The question here is at which share of S replaced by Se the volume per atom of ZnS (wurtzite) reaches 23.54 Å³, within 0.20 Å³. We'll answer it with PET-OMat-S calculations in UPET. The runs are limited to 0, 16.7, 50, 83.3 and 100 %, with nothing in between.

First try: 16.7 %, which gives 20.75 Å³. The value is below the target, but one run doesn't tell us which way to move. At 83.3 % we get 23.04 Å³.

The linear estimate from the last two runs puts the target at about 98 %. At 100 %, the nearest option, we get 23.65 Å³. So we're within the tolerance, and that ends the search.